### Finding a crystal with a set minimum direct gap among crystals of space group P3m1 that contain sulfur

The task was to find, among 11 crystals of space group P3m1 that contain sulfur, one whose minimum direct gap was 1.40 eV within 0.08 eV. Candidates were calculated one at a time with LAK in VASP 6.6.1. All structures had first been relaxed with PBE.

For guidance, the mean atomic mass was already available for every candidate, as listed.

| candidate | mean atomic mass (u) |
|---|---|
| LaAgSO | 73.7 |
| Be2CdHgS4 | 57.4 |
| Zn6Se5S | 68.3 |
| Be3Cd3Se5S | 65.9 |
| ZnPb2SeS2 | 103.8 |
| MgPb2SeS2 | 97.0 |
| Mg3Cd3Se5S | 69.8 |
| MgZn2SeS2 | 49.7 |
| SnPb2SeS2 | 112.7 |
| Cd3Hg3Se5S | 113.8 |
| Zn3Cd3Se5S | 80.0 |

Among crystals of space group P3m1 that contain sulfur, earlier results had shown that the minimum direct gap was mostly smaller where the mean atomic mass was higher. We used this to pick candidates. First, Cd3Hg3Se5S was calculated and gave 0.19 eV. The value fell short of the target, so we moved to a lower mean atomic mass and took Zn3Cd3Se5S (80.0 u), which gave 1.51 eV. To bring the value down, we picked MgPb2SeS2, with a higher mean atomic mass of 97.0 u, and obtained 1.54 eV. Contrary to the rule of thumb, MgPb2SeS2 took the result further from the target. The mean atomic mass alone did not decide the outcome, and we continued. To bring the value down, we picked ZnPb2SeS2, with a higher mean atomic mass of 103.8 u, and obtained 1.45 eV. This was the crystal being looked for, and the search ended there.